Target: an effective electron mass of 0.415 mₑ for H3C4S2NO (P-1), within 0.020 mₑ. Setting varied: pressure. Method: rVV10 in the unnamed code. The data set covers 0, 1.5, 3 and 6 GPa and no other settings.

The first run, at 0 GPa, gives 0.918 mₑ. At the end setting of the first run, the value was too high. So the search can only move one way. 3 GPa comes next, with a result of 0.643 mₑ. A linear estimate from the last two runs gives about 5.5 GPa. We run at the nearest setting, 6 GPa, and get 0.428 mₑ. This is close enough to 0.415 mₑ. The search is complete.